The task is to find, among 9 crystals of space group Pm-3m that contain sulfur, one with a bulk modulus of 22.84 GPa, to within 2.00 GPa. Each candidate needs its own SevenNet-0 calculation in SevenNet. We start from known values. The next table gives the formation energy of each candidate from earlier work.

```json
[
  {"candidate": "Lu3PbS4", "formation energy (eV/atom)": -1.4151},
  {"candidate": "Ba3SiS", "formation energy (eV/atom)": -0.7122},
  {"candidate": "Ca3ZnS4", "formation energy (eV/atom)": -1.6757},
  {"candidate": "Ca3SnS", "formation energy (eV/atom)": -1.1428},
  {"candidate": "Pb4SeS3", "formation energy (eV/atom)": -0.5439},
  {"candidate": "Y4P3S", "formation energy (eV/atom)": -1.7869},
  {"candidate": "Mg3ZnS4", "formation energy (eV/atom)": -1.1851},
  {"candidate": "Lu3InS4", "formation energy (eV/atom)": -1.4633},
  {"candidate": "Lu3ZrS4", "formation energy (eV/atom)": -1.7363}
]
```

We pick candidates with a simple rule that holds for crystals of space group Pm-3m that contain sulfur: a higher formation energy usually comes with a lower bulk modulus.

First you compute Y4P3S and get 91.67 GPa. That is too high, so the next candidate has a higher formation energy: Ba3SiS, with -0.7122 eV/atom. It gives 23.35 GPa. That matches the target of 22.84 GPa, and the search ends after two runs.